Tuning the volume per atom of ZrTiWSi6 (P2) by biaxial strain in the (001) plane

The question was at which biaxial strain in the (001) plane the volume per atom of ZrTiWSi6 (P2) reaches 14.449 Å³, within 0.030 Å³. We answered it with r2SCAN calculations in VASP 6.6.1. The possible settings were -1.5, -0.75, 0, +0.75 and +1.5 %, and runs were restricted to these.

Starting at 0 %, we obtained 14.558 Å³.

Because stretching a crystal usually gives it more volume and the last result was too high, the next setting followed directly: -0.75 %. Its run gave 14.388 Å³. Neither -0.75 % nor 0 % gave a result within the tolerance, although 14.449 Å³ lay between their results and no setting exists between them. The nearer one was -0.75 %, at 14.388 Å³. Interpolating linearly gave roughly -0.48 % for the target.